Using the unnamed code with PBEsol, we search for the strain along [1-100] under uniaxial stress at which the density of Co (hcp) equals 9.512 g/cm³ to within 0.004 g/cm³. Keep in mind that runs are possible at -2.4, -1.6, -0.8 and 0 % and at no other settings.

At 0 %, the first calculation yields 9.449 g/cm³. We know that stretching a crystal usually lowers its density. With the current value too low, this points to −0.8 % as the next setting, and the run there gives 9.481 g/cm³. A linear estimate from the last two runs points to about −1.58 %. The nearest setting we can use is −1.6 %, and it gives 9.511 g/cm³. With this, the target of 9.512 g/cm³ is met within the tolerance, and we stop.

The following table gathers every run discussed so far, listed in the order in which they were performed.

| strain (%) | density (g/cm³) |
|---|---|
| 0 | 9.449 |
| −0.8 | 9.481 |
| −1.6 | 9.511 |